**Searching crystals that contain cadmium for a given band gap**

Take 14 crystals that contain cadmium. We're looking for a band gap of 2.8 eV, to within 0.1 eV. We compute one candidate at a time, with HSE06@PBE in GPAW 26.7.0. One thing to know: the crystal structures came from an earlier relaxation with PBEsol. Here's the mean atomic mass of each candidate. That part is known already.

```
candidate               mean atomic mass (u)
Mg3CdH5F3 (Amm2)                        20.6
ZnCd3SeS3 (Ima2)                        72.2
Ba2CdHgSe4 (Pmn2_1)                    112.9
Mg3Zn3Cd4Hg2S12 (P31m)                  62.7
CdAg2SiSe4 (Ama2)                       84.0
CsCdP3O6 (R3)                           39.5
CdHgS2 (Pmn2_1)                         94.3
Cd2PbS3 (Cc)                            88.0
MgZnCd2S4 (I-4)                         55.3
Cd4Pb2SeS5 (P3m1)                       91.9
MgCdSn2P4 (I-4)                         62.3
NaCdP (P6_3mc)                          55.5
Cs2ZnCdO3 (Pc)                          70.2
Ga2CdO4 (spinel)                        45.1
```

For crystals that contain cadmium, a higher mean atomic mass mostly goes with a smaller band gap. That is what earlier results show. So it guides our choice.

Start with NaCdP. It comes out at 0.8 eV.

That's below the target. We go for a lower mean atomic mass: Mg3CdH5F3, with 20.6 u. Result: 3.9 eV.

From the last two points, a straight line gives a mean atomic mass of roughly 33.0 u. CsCdP3O6 is closest among the rest, at 39.5 u. We get 4.5 eV.

The rule of thumb didn't hold for CsCdP3O6. Its result is further from the target. The mean atomic mass alone doesn't decide it. We carry on. Since the value is too high, MgZnCd2S4 is taken next for its higher mean atomic mass of 55.3 u. The result is 2.9 eV.

Good. This is the crystal we wanted.